For Ni (fcc), the pressure was varied to bring the volume per atom to 10.023 Å³, within 0.040 Å³. Each run was a PBEsol calculation in VASP. Because runs were possible at 0, 3, 6 and 12 GPa only, the search was restricted to this set of settings.

The first run, at 0 GPa, gave 10.367 Å³. At this point the value was too high. From physics, pressure lowers the volume per atom. Following this, 3 GPa was run next and gave 10.236 Å³. A straight line through the last two runs reached the target at about 7.9 GPa. The nearest available setting was 6 GPa, which gave 10.114 Å³. The direction was right but the step was too small. A run further on, at 12 GPa, gave 9.892 Å³. Although the target of 10.023 Å³ fell between the results of 6 GPa and 12 GPa, neither of these neighbouring settings came within the tolerance, so the search found no setting. The nearest result was 10.114 Å³, obtained with 6 GPa. Linear interpolation placed the target at roughly 8.5 GPa.

The following table summarises the runs described above in the order in which they were performed.

```
pressure (GPa)  volume per atom (Å³)
0                             10.367
3                             10.236
6                             10.114
12                             9.892
```